# Locating the pressure at which CdPbTeSe (R3m) reaches a set mean nearest-neighbour distance

Target: a mean nearest-neighbour distance of 2.90 Å for CdPbTeSe (R3m), give or take 0.01 Å. The setting to find is the pressure. Calculations are done with MACE-MPA-0 in MACE 0.3.16. The available settings are 0, 1.5, 3, 4.5 and 6 GPa. There are no runs at any other setting.

The first run is at 0 GPa and gives 3.01 Å. Current value: too high. The physics says that pressure usually brings the atoms closer together, so the next setting is 1.5 GPa, and it yields 2.98 Å. A linear estimate from the last two runs gives about 5.5 GPa. The closest available setting is 6 GPa, and it gives 2.91 Å. This lies within the tolerance of the target, and the search is done.

All runs so far, in the sequence in which they were made, are collected below.

| pressure (GPa) | mean nearest-neighbour distance (Å) |
|---|---|
| 0 | 3.01 |
| 1.5 | 2.98 |
| 6 | 2.91 |